Which of 12 films that contain strontium has an ionisation energy of 3.66 eV, within 0.10 eV? The ionisation energy is calculated with r2SCAN in GPAW 26.7.0, one candidate at a time.

The table gives the band gap of the candidates, known from earlier calculations.

| candidate | crystal structure | film | band gap (eV) |
|---|---|---|---|
| SrCuSb(11-20) | P6_3/mmc | 8.9 Å | 1.055 |
| SrZrO2(11-20) | R3m | 5.5 Å | 0.170 |
| SrCaTe2(110) | P4/mmm | 16.2 Å | 2.187 |
| SrTe(001) | rock salt | 13.4 Å | 2.312 |
| SrHBr(100) | P4/nmm | 12.5 Å | 4.351 |
| Sr4CoCuN4(100) | C2/m | 12.4 Å | 0.187 |
| Sr3CrN3(0001) | P6_3/m | 5.2 Å | 0.496 |
| Sr2MgWO6(100) | I4/m | 11.1 Å | 2.169 |
| SrHfSb2(11-20) | R-3m | 8.4 Å | 0.370 |
| SrMgSe2(110) | P4/mmm | 11.8 Å | 1.792 |
| Sr2TiSnO6(100) | P4/mbm | 11.3 Å | 2.966 |
| BaSrO2(11-20) | P-6m2 | 9.1 Å | 1.272 |

The search is guided by a trend seen in earlier results for films that contain strontium: where the band gap is larger, the ionisation energy is mostly higher as well.

For the first candidate, SrZrO2(11-20), the ionisation energy comes out as 2.70 eV. To raise the result, a crystal with a larger band gap is taken: SrCuSb(11-20) (1.055 eV). Its result is 3.72 eV. This is the crystal that was looked for, and the search stops here.